For 15 single layers, PBE+D3(BJ) calculations in VASP determine the work function one crystal at a time until one matches 4.76 eV within 0.09 eV. Each candidate already has a mean nearest-neighbour distance from earlier calculations. The table collects these values.

```
candidate  mean nearest-neighbour distance (Å)
VCl3                                     2.371
Ta2SiS2                                  2.503
ZrMoSe4                                  2.584
CrCo3O8                                  1.878
VCrS4                                    2.322
NbWS4                                    2.422
NbFeTe3                                  2.664
CeTe3                                    3.152
ScPd5I2                                  2.750
TaMoSe2S2                                2.469
TaNbO4                                   2.028
TiWSe2S2                                 2.452
TiCl3                                    2.415
TiPBr                                    2.476
NbSn2Se6                                 2.647
```

In earlier results, single layers whose mean nearest-neighbour distance is larger mostly show a work function that is smaller. The choice of candidates relies on this.

The first candidate is CeTe3, with a work function of 4.57 eV.

That is too low, so the next candidate has a smaller mean nearest-neighbour distance: ScPd5I2, at 2.750 Å. It gives 4.46 eV.

Against the rule of thumb, ScPd5I2 lands further from the target. The mean nearest-neighbour distance alone does not decide the outcome. Since the value is too low, we move to a smaller mean nearest-neighbour distance and calculate NbSn2Se6 (2.647 Å), which yields 5.40 eV.

A linear estimate through the last two results gives a mean nearest-neighbour distance of about 2.717 Å for the target. NbFeTe3, at 2.664 Å, comes closest among those left and yields 4.74 eV.

The result falls within the tolerance of the target, so this crystal is the one sought, found after four runs.